The target is a lattice parameter a of 4.5349 Å for PbSe (single layer), with a tolerance of 0.0080 Å. The share of Se replaced by Te is varied between runs, each calculated with PET-OMAD-S in UPET 0.3.1. At settings other than 0, 25, 50, 75 and 100 %, no runs could be done.

The search begins at 50 %, where the result is 4.4437 Å. This value is too low. Since a single run does not indicate in which direction to proceed, a second run is made at 0 %. It gives 4.3288 Å. A straight line fitted through the two latest points meets the target near 90 %. The closest setting available, 100 %, yields 4.5582 Å. As the target is enclosed by the runs at 50 % and 100 %, the next setting is 75 %, between them. It gives 4.5181 Å. The settings 75 % and 100 % are adjacent, and the target of 4.5349 Å lies between their results, but neither result falls within the tolerance. The closer of the two is 75 %, with 4.5181 Å. Linear interpolation between them reaches the target at about 85 %.

The runs described above are listed below in the order in which they were carried out.

```
share replaced (%)   a (Å)
50                  4.4437
0                   4.3288
100                 4.5582
75                  4.5181
```